**The pressure at which ZrNi2Si2 (I4/mmm) reaches a desired linear thermal expansion coefficient at 300 K**

We look for the pressure that brings the linear thermal expansion coefficient at 300 K of ZrNi2Si2 (I4/mmm) to 6.99 ×10⁻⁶/K, within 0.07 ×10⁻⁶/K, using PBEsol calculations in VASP. Only the settings 0, 2.5, 5 and 7.5 GPa are available for calculation.

The search opens at 0 GPa with a result of 8.51 ×10⁻⁶/K.

No setting lies past the first one, and that first run gives a value that is too high. The search therefore turns to the remaining side and tries 2.5 GPa, which produces 7.97 ×10⁻⁶/K.

Fitting a straight line to the last two runs, we expect the target at about 7.0 GPa. The run at 7.5 GPa, the nearest setting, returns 7.03 ×10⁻⁶/K.

That meets the target of 6.99 ×10⁻⁶/K within the tolerance, so no further runs are needed.